This page records a search for the biaxial strain in the (001) plane that gives Ga3In5Se5S3 (Pm) an effective hole mass of 0.279 mₑ, within 0.005 mₑ. All runs were made with r2SCAN+D3(BJ) in VASP. The runs are restricted to 0, +1, +2 and +3 %.

The search is started at 0 %, where 0.311 mₑ results. Too high a value was returned by the first run, made at an extreme setting. This left settings on a single side, of which +2 % was taken next. It gave 0.250 mₑ. Linear estimation from the last two runs points to about +1.0 %, so +1 % is used as the nearest setting. This yields 0.279 mₑ. Since the tolerance is satisfied, the search stops at this point, after three runs.